**Finding the right share of Ti replaced by Zr for a chosen longitudinal speed of sound in TiNiSn (half-Heusler)**

The goal is a longitudinal speed of sound of 5.545 km/s for TiNiSn (half-Heusler), give or take 0.008 km/s. The question is what share of Ti replaced by Zr gets there. We use PBEsol calculations in VASP to find out. Runs were possible at a fixed set of settings only. These were 0, 25, 50, 75 and 100 %.

At 25 %, the calculation gives 5.588 km/s. The result is above the target. We need a second point to learn the direction. At 0 %, we get 5.651 km/s. Draw a straight line through the last two points. It reaches the target near 42 %. At 50 %, the nearest option, the result is 5.546 km/s. Done. At 50 %, we get 5.546 km/s. In total, the search needed three runs.

Here are all the runs from this search, in the order they were carried out.

```
share replaced (%)  longitudinal speed of sound (km/s)
25                                               5.588
0                                                5.651
50                                               5.546
```